**Selecting a crystal with a target surface energy from films with (010) faces**

The question addressed here is which of 10 films with (010) faces has a surface energy of 1.77 J/m², within 0.08 J/m². The surface energy is calculated with PBE in VASP 6.6.1 for one candidate at a time. Earlier calculations have already provided the mean nearest-neighbour distance for every candidate, and these values are collected below.

| candidate | crystal structure | film | mean nearest-neighbour distance (Å) |
|---|---|---|---|
| Al2GaSb3(010) | Imm2 | 13.2 Å | 2.687 |
| CsRbAu2Se2(010) | Amm2 | 10.8 Å | 2.816 |
| TiMo4(010) | Fmmm | 4.5 Å | 2.563 |
| Ge2BiSbTe5(010) | Cm | 6.2 Å | 2.801 |
| AlGaIn2N4(010) | Cm | 6.7 Å | 1.937 |
| Ge2Sn2Te3Se(010) | Cm | 6.5 Å | 2.729 |
| Sb4Te5Se(010) | C2/m | 6.3 Å | 2.841 |
| In3AsPN(010) | Cm | 4.0 Å | 2.255 |
| CoNiB2(010) | Pmc2_1 | 11.7 Å | 1.917 |
| AlGaIn2As4(010) | Cm | 6.3 Å | 2.529 |

Earlier results for films with (010) faces show that those with a larger mean nearest-neighbour distance mostly have a lower surface energy, and this trend guides the choice of candidates. The search begins with Ge2BiSbTe5(010), whose surface energy comes out as 0.08 J/m². With the value too low, the next choice is In3AsPN(010), which has a smaller mean nearest-neighbour distance of 2.255 Å and gives 0.42 J/m². The result lies below the target, so the next candidate should have a smaller mean nearest-neighbour distance. This is CoNiB2(010), whose mean nearest-neighbour distance is 1.917 Å, and it yields 2.25 J/m². From a straight line through the last two results, the target should correspond to a mean nearest-neighbour distance of roughly 2.006 Å, and the nearest remaining candidate, AlGaIn2N4(010) with 1.937 Å, gives 1.39 J/m². Across the four runs carried out, no crystal met the requirement. The guiding rule and the values already obtained indicate that the desired mean nearest-neighbour distance should lie between 1.917 Å and 1.937 Å, and because none of the untried candidates falls inside these bounds, the search was brought to an end. The nearest value was found for AlGaIn2N4(010), namely 1.39 J/m².